**Setting the formation energy of Y2Sc2In3N7 (Imm2) by varying the share of In replaced by Ga**

The task is to find the share of In replaced by Ga at which Y2Sc2In3N7 (Imm2) has a formation energy of -1.087 eV/atom, to within 0.004 eV/atom. Each run uses PBEsol in VASP 6.6.1. Runs can only be done at 0, 33.3, 66.7 and 100 %. Nothing in between is available.

Starting at 33.3 %, the calculation returns -1.041 eV/atom. Too high so far, and one run alone gives no direction. At 66.7 %, the second run yields -1.085 eV/atom. The target of -1.087 eV/atom is met within the tolerance, and the search finishes after two runs.